## Searching crystals of three elements for a target effective electron mass

Among 13 crystals of three elements, the crystal with an effective electron mass of 0.7 mₑ, within 0.1 mₑ, was searched for by calculating candidates individually with PBE in FLEUR MaX-R8.1. Values of minimum direct gap for each candidate, taken from earlier calculations, are listed below.

```
candidate                  minimum direct gap (eV)
SnSiO3 (cubic perovskite)                    2.183
LuInO3 (R32)                                 2.326
HfGeO4 (Cmmm)                                1.536
CaPbO2 (Pmma)                                1.553
SrTiO3 (I4/mcm)                              1.906
AlBi3O6 (R3)                                 2.542
BaIF (P4/nmm)                                4.059
Ga2CdO4 (spinel)                             1.686
Sc2AlN3 (I-4m2)                              2.410
SrSnO3 (Pnma)                                1.836
HfSnO4 (Cmmm)                                2.176
AlIn2P3 (I-4m2)                              1.151
ScInO3 (P3m1)                                2.018
```

In previous work on crystals of three elements, crystals with a larger minimum direct gap were found for the most part to have a larger effective electron mass. This observation informed the order in which candidates were examined.

AlBi3O6 was calculated first, with an effective electron mass of 1.6 mₑ.

To lower the value, a candidate with a smaller minimum direct gap was selected. AlIn2P3, with 1.151 eV, gave 0.1 mₑ.

A linear estimate based on the two latest results puts the target near a minimum direct gap of 1.707 eV. The nearest remaining candidate is Ga2CdO4, with 1.686 eV, which yielded 0.2 mₑ.

Since the value was too low, Sc2AlN3 was calculated next, its minimum direct gap of 2.410 eV being larger. The result was 0.7 mₑ.

As the value lies within the tolerance, this is the crystal sought, found after four runs.